Which of 11 crystals that contain gallium has a band gap of 0.82 eV, within 0.08 eV? I worked through them one at a time with SCAN calculations in VASP. I took the crystal structures from an earlier relaxation with r2SCAN and did not relax them again.

I started from the mean atomic mass, which is known for all candidates:

| candidate | structure | mean atomic mass (u) |
|---|---|---|
| ScZr5GaTe2 | Amm2 | 91.8 |
| RbGaS2 | C2/c | 54.8 |
| GaIn3N4 | Pm | 58.8 |
| Y3GaN4 | R-3m | 49.1 |
| AlGa3TlP5 | R3m | 59.5 |
| AlGa6InN8 | P1 | 42.0 |
| GaSi | I-4m2 | 48.9 |
| Ga2InAs3 | Imm2 | 79.8 |
| AlGa2Sb2As | C222_1 | 80.8 |
| AlGa5As2P4 | P3m1 | 54.1 |
| GaIn4As5 | Imm2 | 90.4 |

Earlier results for crystals that contain gallium suggest that the band gap is mostly smaller when the mean atomic mass is higher. That guided my choice. I began with AlGa6InN8. Its band gap comes out at 2.02 eV. Since the value is too high, the next choice is AlGa3TlP5, whose mean atomic mass is higher at 59.5 u. The result is 0.84 eV. That matches 0.82 eV, so this is the crystal I was after, found in two runs.